## Band gap of crystals of three elements: selection of a candidate

Which of 11 crystals of three elements has a band gap of 7.59 eV, within 0.30 eV? Candidates are calculated one at a time with r2SCAN in the unnamed plane-wave code. The mean atomic mass of each candidate is already known and is listed below.

| candidate | mean atomic mass (u) |
|---|---|
| Al3BP4 (P-43m) | 27 |
| KSrCl3 (cubic perovskite) | 47 |
| InGaN2 (P3m1) | 53 |
| H3OF (Pnma) | 8 |
| BaCa3F8 (Cmmm) | 34 |
| HfSiO4 (C2/m) | 45 |
| LaNbO4 (I4_1/a) | 49 |
| Ba2SO (P4/mmm) | 81 |
| B2BiSb (P-4m2) | 88 |
| CaPd2As2 (I4/mmm) | 81 |
| MgZnTe2 (P-4m2) | 86 |

The choice was guided by earlier results for crystals of three elements, in which a higher mean atomic mass mostly comes with a smaller band gap.

The first calculation is for BaCa3F8 and gives 7.19 eV. The value is below the target, and Al3BP4, with a lower mean atomic mass of 27 u, is tried next. It gives 1.31 eV. Contrary to the rule of thumb, Al3BP4 gives a value further from the target, so mean atomic mass is not the only factor. Since the value is too low, the next candidate should have a lower mean atomic mass. H3OF (8 u) is chosen and gives 7.64 eV. Since the result agrees with 7.59 eV, this crystal is the one that was looked for.